For Sr2ZrTiO6 (Amm2), the pressure giving a minimum direct gap of 2.80 eV within 0.02 eV is located with PBEsol calculations in Quantum ESPRESSO. Computations were restricted to 0, 2, 4, 6 and 8 GPa.

A first run at 8 GPa gives 2.73 eV. The first run used an extreme setting and gave a value below the target, so only settings on one side remain. The next is 6 GPa, which gives 2.81 eV. This meets the target within tolerance, which ends the search.